### Search among crystals of space group Amm2 for a given minimum direct gap

Target: a minimum direct gap of 3.475 eV, within 0.100 eV, among 10 crystals of space group Amm2. Each candidate is calculated separately with r2SCAN+D3(BJ)-ATM in the unnamed plane-wave code. The candidates and their volume per atom, taken from earlier calculations:

| candidate | volume per atom (Å³) |
|---|---|
| RbTaO3 | 13.17 |
| Ba3ZrTi2O9 | 13.37 |
| GaAl3As4 | 22.61 |
| AlGa2InP4 | 21.42 |
| GaIn3As3P | 26.02 |
| AlGa2InSb4 | 30.16 |
| Ba2TiSnO6 | 13.52 |
| AlGa2InAs4 | 23.90 |
| SrCaTi2O6 | 11.68 |
| Ba2HfTiO6 | 13.81 |

Among crystals of space group Amm2, a larger volume per atom mostly goes with a smaller minimum direct gap, according to earlier results. The choice of the next candidate follows this trend.

The search begins with GaAl3As4, for which the calculated minimum direct gap is 1.612 eV. Below target, so the next choice is RbTaO3, with a smaller volume per atom of 13.17 Å³. It yields 3.376 eV. With a deviation from 3.475 eV inside the tolerance, this crystal is the one sought.